Finding the biaxial strain in the (001) plane that gives Si7C (P-43m) a chosen density

The question is which biaxial strain in the (001) plane brings the density of Si7C (P-43m) to 2.52 g/cm³, within 0.01 g/cm³. Calculations with PBEsol in ABINIT 10.8.3 answer it. Runs are possible only at -4.5, -3, -1.5 and 0 %.

The first run, at -1.5 %, gives 2.57 g/cm³.

The value so far is too high. It is known that stretching a crystal usually lowers its density. This points to 0 %. The run there gave 2.52 g/cm³.

The value falls inside the tolerance. The search took two runs in all.